Calculations with SevenNet-0 in SevenNet are used to determine the share of La replaced by Y at which LaAlO3 (cubic perovskite) attains a mean nearest-neighbour distance of 2.040 Å, to within 0.003 Å. Only the settings 0, 33.3, 66.7 and 100 % are open to calculation, which means that the value in question has to be located within this fixed set.

The first run, at 66.7 %, gives 2.013 Å. The value is below the target, and a single run leaves open which way to go. A further run is therefore made at 100 %, with the result 2.012 Å. This moved away from the target, so we turn to the other side and try 0 %, which gives 2.064 Å. Taking the last two results as lying on a straight line gives an estimate of about 46 % for the target. The closest setting available is 33.3 %, where the calculation gives 2.041 Å. This lies within the tolerance, and the search ends here.